This section shows how the biaxial strain in the (110) plane needed for a strain normal to the plane of 1.99 % in Zr2HfTiO8 (I-42m) can be found by calculation. We accept a deviation of 0.20 % and use PBE in SIESTA. The calculations can be carried out only at the following settings: -1.5, -0.75, +0.75 and +1.5 %.

At −0.75 %, the calculated value is 0.98 %.

Our result is too low, and we use what is known to decide the next step. As a crystal that is stretched in a plane usually gets thinner across it, the appropriate setting is −1.5 %. With it we obtain 1.91 %.

Since this value is close enough to the target of 1.99 %, the search is complete. It took two runs.